This search goes through 12 single layers to find an in-plane Young's modulus of 125 N/m, within 4 N/m. One candidate is calculated at a time, using PET-OMAD-S in UPET 0.3.1.

Known values of the mean nearest-neighbour distance, from earlier calculations, are listed for each candidate below.

```
candidate,mean nearest-neighbour distance (Å)
HfNCl,2.305
Ga2SeS,2.396
GeSnTeSe,2.691
ReMoTe4,2.685
ZrNbSnSe6,2.618
Sc2GeS4,2.484
W2MoS6,2.396
GeBi2S4,2.687
SnTe2,2.933
PtO2,2.026
GeSb2Te4,2.951
GaIn3Te2SeS,2.576
```

The search relies on a trend seen in earlier results for single layers. Those with a larger mean nearest-neighbour distance mostly have a lower in-plane Young's modulus.

1. The search starts with ReMoTe4, which gives 86 N/m.
2. Since the value is too low, Ga2SeS is chosen next for its smaller mean nearest-neighbour distance, 2.396 Å. It gives 71 N/m.
3. The rule of thumb fails for Ga2SeS, whose result moved away from the target. The mean nearest-neighbour distance is only part of the picture. The search goes on. Since the value is too low, PtO2 is chosen next for its smaller mean nearest-neighbour distance, 2.026 Å. It gives 130 N/m.
4. Too high. The search moves to a larger mean nearest-neighbour distance and takes HfNCl (2.305 Å). Its result is 125 N/m.

This crystal is the one that was looked for, and the search ends after four runs.